Adjustment of biaxial strain in the (110) plane to set the volume per atom of Mg4VN4 (P-43m)

This section determines, by PET-OMat-S calculations in UPET, the biaxial strain in the (110) plane that brings the volume per atom of Mg4VN4 (P-43m) to 12.409 Å³ within 0.040 Å³. The set of permitted settings is restricted to -2.4, -1.2, 0, +1.2 and +2.4 %.

The search begins at -2.4 %, where the value obtained is 12.038 Å³. It is known that stretching a crystal usually gives it more volume. With the present value too low, the next run uses -1.2 % and gives 12.229 Å³. Assuming a straight line through the last two results, the target lies near -0.1 %. The run is made at the closest available setting, 0 %, and gives 12.421 Å³. The deviation from 12.409 Å³ is within the tolerance. The search is complete after three runs.